Which of 14 crystals that contain nitrogen has a shear modulus of 116.18 GPa, within 6.00 GPa? To answer this, we calculate the shear modulus of one candidate after another with PBEsol in CP2K. We begin from the values of volume per atom found in earlier calculations, which are given for each candidate in the table.

| candidate | volume per atom (Å³) |
|---|---|
| Ca6SiGeN2 (Fm-3m) | 21.851 |
| VN (rock salt) | 8.523 |
| YInN2 (P4/mmm) | 13.740 |
| TaNbN2 (P-6m2) | 10.486 |
| Ca6AuSiN2 (Fm-3m) | 21.852 |
| GaN (wurtzite) | 11.548 |
| GaB2PN2 (I-4m2) | 9.638 |
| ScAlN2 (P4/mmm) | 9.999 |
| ScN (rock salt) | 11.167 |
| In2AsN (P-4m2) | 21.599 |
| AlN (zinc blende) | 10.606 |
| YIn3N4 (Pm-3m) | 13.302 |
| CdGeSbN (P3m1) | 22.343 |
| Ca6SiBiN2 (Fm-3m) | 22.482 |

Earlier results for crystals that contain nitrogen show that those with a larger volume per atom mostly have a lower shear modulus. This guides the choice of the next candidate.

We begin with Ca6SiGeN2, for which the calculation gives 41.55 GPa. The result falls short of the target. We therefore turn to YInN2, whose volume per atom is smaller at 13.740 Å³, and obtain 105.38 GPa. Assuming a straight-line relation between the last two results, we arrive at a volume per atom of about 12.368 Å³. Taking GaN, at 11.548 Å³ the nearest remaining, we find 105.02 GPa. The rule of thumb fails for GaN, whose result lies further from the target. Other factors besides the volume per atom must play a part. We continue the search. As the result is too low, we proceed to AlN, whose volume per atom of 10.606 Å³ is smaller. The calculation gives 117.00 GPa. The value is within the tolerance of the target, and this crystal is the one sought.